The aim here is to find the pressure that gives ScTaO4 (Pc) a lattice parameter c of 5.03 Å within 0.01 Å. All calculations were done with PBEsol in VASP. Only 0, 3, 6 and 12 GPa can be used as settings.

A first run at 0 GPa results in 5.14 Å.

The value so far is too high. Since pressure usually shortens the lattice parameters, I moved to 6 GPa, which gave 5.04 Å. This falls within the tolerance, which ends the search after two runs.